In this section I look for the biaxial strain in the (001) plane that brings the density of Nb2Mo2Se5S (Pm) to 6.97 g/cm³, within 0.01 g/cm³, with calculations done in tblite 0.8.0 at the GFN1-xTB level. Only the settings 0, +0.8, +1.6 and +2.4 % were available for the runs.

A first run was made at +2.4 % and gave 6.90 g/cm³.

It is known that stretching a crystal usually lowers its density. As the current value was too low, this pointed towards +1.6 %, and that run returned 6.97 g/cm³. Since this result lies within the tolerance, the search was complete after two runs.